Here I determine, with rigid-ion Morse calculations in LAMMPS 22 Jul 2025, the biaxial strain in the (001) plane at which ScAlO3 (C2/m) has an in-plane stress of -5.398 GPa within 0.600 GPa. Runs were possible only at -1.6, -0.8, +0.8 and +1.6 %, so the answer is limited to these settings.

The first run, at +1.6 %, gives 5.515 GPa. Because more stretching needs more tensile stress and the current value is too high, the next setting to try is -0.8 %. It gives -2.817 GPa.

A linear estimate gives about -1.54 %. The nearest setting to that is -1.6 %, where the result is -5.591 GPa. It meets the target of -5.398 GPa within the tolerance, so I made no further runs.